## Which of the crystals that contain aluminium has the wanted band gap

The goal is to find, among 15 crystals that contain aluminium, a crystal whose band gap is 2.624 eV to within 0.100 eV. The band gap was computed with LDA in Quantum ESPRESSO 7.5, candidate by candidate. Before these calculations, the structures had been relaxed with rev-vdW-DF2, which is another method. The table lists the mean atomic mass of each candidate, which was known beforehand:

```
candidate   structure  mean atomic mass (u)
AlB2N3           Cmcm                 15.10
AlB2As3N6        Amm2                 29.78
AlB5P6             Pm                 22.24
AlBN2            Cmm2                 16.45
AlTlBr4          C2/m                 91.83
Al2BN3           Amm2                 17.80
AlGaB2Sb4        Pmm2                 75.67
AlGe2SbTe5       P3m1                103.56
AlB2N3           R-3c                 15.10
AlGa3B2N6        Amm2                 28.48
AlBCO            P3m1                 16.45
AlB2N3             Cm                 15.10
AlB5P2N4           Cm                 16.58
AlBAs2           Pmma                 46.91
AlBP2           P-6m2                 24.93
```

For crystals that contain aluminium, earlier results suggest that those with a higher mean atomic mass mostly have a smaller band gap. That helps narrow down which candidate to try.

I started with AlB5P6, which gives 0.354 eV.

The value falls short, so the search moves to a lower mean atomic mass. AlB2N3 (Cmcm), with 15.10 u, comes out at 2.634 eV.

AlB2N3 (Cmcm) comes out at 2.634 eV, which is close enough to 2.624 eV. The search took two runs.